Here the question was which of 8 crystals of space group P2/m reaches an effective hole mass of 1.7 mₑ, to within 0.1 mₑ. The candidates were done one after another with PBE in CP2K. For the crystal structures, a relaxation with another method, PBEsol, was done first. Previous calculations provide the band gap of all candidates, as follows:

| candidate | band gap (eV) |
|---|---|
| Y6ScInN8 | 0.47 |
| SrCaMg4Bi4 | 0.56 |
| Li4ScNbN4 | 0.96 |
| Li4YNbN4 | 1.05 |
| Y6ScGaN8 | 0.31 |
| HfSi3O8 | 1.76 |
| HfSn3O8 | 1.50 |
| HfTi3O8 | 1.94 |

Among crystals of space group P2/m, a larger band gap has mostly gone with a larger effective hole mass in earlier results. I used that to guide the choice.

The first candidate is Li4ScNbN4, and its effective hole mass comes out at 0.5 mₑ. Since the value falls short, the next candidate is HfTi3O8, whose band gap of 1.94 eV is larger. The result is 2.2 mₑ. Drawing a straight line through the last two points, the target should lie near a band gap of 1.65 eV. The closest remaining candidate is HfSi3O8 at 1.76 eV, which gives 1.7 mₑ. That is close enough to 1.7 mₑ, so the search stops with this crystal.